### CuAuO2 (R-3m): the pressure required for a specified lattice parameter c

We searched for the pressure that brought the lattice parameter c of CuAuO2 (R-3m) to 18.2049 Å, within 0.0040 Å, using PET-OMat-S calculations performed with UPET 0.3.1. The grid of settings comprised 0, 2, 4, 6 and 8 GPa only.

The initial setting was 8 GPa, giving 18.1647 Å. The value obtained so far was too low. Since pressure usually shortens the lattice parameters, the next run used 4 GPa, which gave 18.1939 Å. From the last two points, a linear estimate put the target at roughly 2.5 GPa. The closest setting, 2 GPa, was used next and gave 18.2120 Å. Although the target of 18.2049 Å fell between the results of the adjacent settings 2 GPa and 4 GPa, neither was within the tolerance. The nearest result was 18.2120 Å, obtained with 2 GPa. Interpolating linearly gave an estimate of about 2.8 GPa for the target.